# Crystal selection by band gap among crystals that contain indium

This search determines which of 15 crystals that contain indium reaches a band gap of 0.86 eV within 0.09 eV. The band gap is obtained with PBE in SIESTA, for one candidate per run. Structural relaxation was performed separately, with PBEsol. Each candidate is listed with its mean atomic mass, which does not need to be calculated.

| candidate | mean atomic mass (u) |
|---|---|
| VInO3 (Pnma) | 42.8 |
| In4Se (P-42_1c) | 107.7 |
| InAlN2 (Pmc2_1) | 42.5 |
| Cs2NaInF6 (Fm-3m) | 51.8 |
| GaInO3 (R3c) | 46.5 |
| Y3InN4 (I4/mmm) | 54.7 |
| TaInC2 (P6_3mc) | 79.9 |
| Ga4InAs2P3 (R3m) | 63.6 |
| In4Sb3N (P-43m) | 104.8 |
| Ga3In2As3P2 (Cm) | 72.6 |
| In2O3 (C2/m) | 55.5 |
| AlGaIn2Se6 (P-6m2) | 80.0 |
| InCuO (Cmme) | 64.8 |
| InCu2 (P6_3/mmc) | 80.6 |
| NaInS2 (I-42d) | 50.5 |

Earlier results for crystals that contain indium show that those with a higher mean atomic mass mostly have a smaller band gap. This guides the choice of candidates.

Run 1, Cs2NaInF6: 5.54 eV. Since the value exceeds the target, the search moves to a higher mean atomic mass. In4Sb3N, at 104.8 u, gives 0.00 eV. Since the value falls short of the target, the search moves to a lower mean atomic mass. InCu2, at 80.6 u, gives 0.00 eV. The value is too low. InCuO, with its lower mean atomic mass of 64.8 u, is calculated next and yields 0.00 eV. Below target. Selecting a lower mean atomic mass: Y3InN4, mean atomic mass 54.7 u, result 0.84 eV. The search is complete: the crystal sought has been identified after five runs.